**Finding a crystal with a chosen band gap among crystals that contain tantalum**

The goal is a band gap of 3.85 eV, within 0.20 eV, found among 11 crystals that contain tantalum. The band gap of each candidate is calculated in turn with PBE in ABINIT. The crystal structures were relaxed beforehand with LDA.

The mean atomic mass of every candidate is already known and listed below.

```
candidate           mean atomic mass (u)
TaAlSi2O8 (I-4m2)                  32.67
KLi4TaO5 (P-1)                     29.80
TaSbO5 (Pm)                        54.67
TaCrWC (P-6m2)                    107.20
Ta2O5 (C2/m)                       63.13
TaAlSiGeO8 (I-4m2)                 36.39
TiTaSi2 (Cmmm)                     71.25
TaNbW2Mo2 (Amm2)                  138.91
Ta2O5 (Cmmm)                       63.13
TaWC2 (P3m1)                       97.20
TaNbSi4 (Pmma)                     64.37
```

We can use a trend seen before in crystals that contain tantalum: a higher mean atomic mass mostly comes with a smaller band gap. It points to the next candidate.

The search opens with TaNbSi4, whose band gap is 0.00 eV. Since the result is too low, we turn to KLi4TaO5, which has a lower mean atomic mass (29.80 u). It gives 4.91 eV. The linear estimate is a mean atomic mass of about 37.26 u. TaAlSiGeO8, whose mean atomic mass is 36.39 u, comes nearest and gives 3.92 eV. That fits the target of 3.85 eV. The crystal is found after three runs.